Locating a given bulk modulus among crystals of 5 elements

A search was made among 11 crystals of 5 elements for a bulk modulus of 161 GPa, within 9 GPa, with each candidate calculated in turn using MACE-MPA-0 in MACE.

Previously calculated values of the volume per atom for the candidates were as follows.

<table>
<tr><th>candidate</th><th>volume per atom (Å³)</th></tr>
<tr><td>Zr2HfTiNbN5 (Imm2)</td><td>11.408</td></tr>
<tr><td>GaCuHg2Se3S (Cc)</td><td>25.558</td></tr>
<tr><td>Ba4TiRuSn2O12 (I4/mmm)</td><td>13.979</td></tr>
<tr><td>AlGaIn2AsP3 (Cm)</td><td>24.260</td></tr>
<tr><td>Ta4NbMoC2N4 (P3m1)</td><td>10.944</td></tr>
<tr><td>Mg8Hg4Te7Se4S (P3m1)</td><td>32.438</td></tr>
<tr><td>Hf3Si2Ge2SnO16 (Pmm2)</td><td>10.671</td></tr>
<tr><td>NaLi2Ga3Se3S3 (P31m)</td><td>18.994</td></tr>
<tr><td>LiLaZrTiO6 (P2/m)</td><td>12.685</td></tr>
<tr><td>Al2Ga2InAs2P3 (Cm)</td><td>22.891</td></tr>
<tr><td>LiTiSnSbO6 (R3)</td><td>12.274</td></tr>
</table>

The choice of candidates was guided by earlier results for crystals of 5 elements, in which the bulk modulus was mostly lower where the volume per atom was larger.

1. The first calculation, for Mg8Hg4Te7Se4S, yielded 36 GPa.
2. As the value fell short of the target, the next candidate was Al2Ga2InAs2P3, whose volume per atom was smaller at 22.891 Å³. The result was 79 GPa.
3. Being too low, the result led to the choice of NaLi2Ga3Se3S3, a crystal with a smaller volume per atom of 18.994 Å³, which yielded 46 GPa.
4. Against the expected tendency, NaLi2Ga3Se3S3 gave a value further from the target, so the volume per atom could not account for everything. To raise the result, a candidate with a smaller volume per atom was selected, namely Hf3Si2Ge2SnO16 (10.671 Å³). It gave 213 GPa.
5. By a linear estimate from the two latest results, the target corresponds to a volume per atom of about 13.263 Å³. The closest remaining candidate, LiLaZrTiO6 at 12.685 Å³, yielded 164 GPa.

This result identified the crystal that had been sought, after five runs.